Among 11 crystals that contain tellurium, one with a band gap of 1.065 eV, within 0.080 eV, is wanted. Calculations with vdW-DF3-opt2 in Quantum ESPRESSO treat one candidate at a time. The mean atomic mass of every candidate is already known. The table lists it.

```
candidate	structure	mean atomic mass (u)
Li2Ga2TeS3	C2	47.14
Pb3Te2Se	P-3m1	159.30
Bi4Te3	R-3m	174.10
In4CuAgAs2Te4	C222	107.58
CdAg2SiTe4	I-42m	108.33
Sn3Te2Se	P-3m1	115.05
CdTe	rock salt	120.00
CdTe	wurtzite	120.00
CdAg2SnTe4	I-42m	119.66
Li2Ga2TeO3	C2	41.12
Li2Ga2TeSe3	C2	64.73
```

Among crystals that contain tellurium, a higher mean atomic mass has in earlier results mostly gone together with a smaller band gap. The search draws on this tendency. Starting with Bi4Te3, we obtain 0.000 eV. This is too low, so a crystal with a lower mean atomic mass comes next. It is CdTe (rock salt), with a mean atomic mass of 120.00 u, and it gives 0.000 eV. Too low a result points to a crystal with a lower mean atomic mass. The choice is Li2Ga2TeSe3, with 64.73 u. It yields 1.897 eV. Too high a result points to a crystal with a higher mean atomic mass. The choice is In4CuAgAs2Te4, with 107.58 u. It yields 0.000 eV. The search ends without a match. On the results so far and the rule that guided the search, the wanted crystal should have a mean atomic mass between 64.73 u and 107.58 u. None of the untried candidates lies in that range. The closest result was that of Li2Ga2TeSe3, at 1.897 eV.